**Comparing crystals that contain bismuth against a target band gap**

This brief searches 12 crystals that contain bismuth for one whose band gap is 2.58 eV, to within 0.10 eV. Each candidate is calculated in turn with SCAN, using VASP 6.6.1. The formation energy of each candidate is known from earlier calculations and is listed below.

```json
[
  {"candidate": "Ca2TaBiO6 (C2/m)", "formation energy (eV/atom)": -2.756},
  {"candidate": "AlBiO3 (I4/mcm)", "formation energy (eV/atom)": -2.271},
  {"candidate": "Ta2PbBi2O9 (I4/mmm)", "formation energy (eV/atom)": -2.234},
  {"candidate": "CsMo2BiO8 (P-3m1)", "formation energy (eV/atom)": -2.044},
  {"candidate": "HfPbBi2O6 (Pmm2)", "formation energy (eV/atom)": -1.815},
  {"candidate": "ScAlBi2O6 (R3)", "formation energy (eV/atom)": -2.429},
  {"candidate": "SnPbBi2O6 (Pmm2)", "formation energy (eV/atom)": -1.229},
  {"candidate": "HgBi3 (Cu3Au type)", "formation energy (eV/atom)": 0.227},
  {"candidate": "GaInBi2 (P3m1)", "formation energy (eV/atom)": -0.008},
  {"candidate": "AlInBiAs (R3m)", "formation energy (eV/atom)": -0.188},
  {"candidate": "In4BiSbP2 (Pmm2)", "formation energy (eV/atom)": -0.157},
  {"candidate": "YRuBi (half-Heusler)", "formation energy (eV/atom)": -0.336}
]
```

The choice here is guided by earlier results for crystals that contain bismuth: a higher formation energy mostly comes with a smaller band gap. We start with AlBiO3, which gives 1.86 eV. The result lies below the target. The next candidate therefore has a lower formation energy: Ca2TaBiO6, at −2.756 eV/atom, which gives 2.60 eV. With this result, the search has found its crystal after two runs.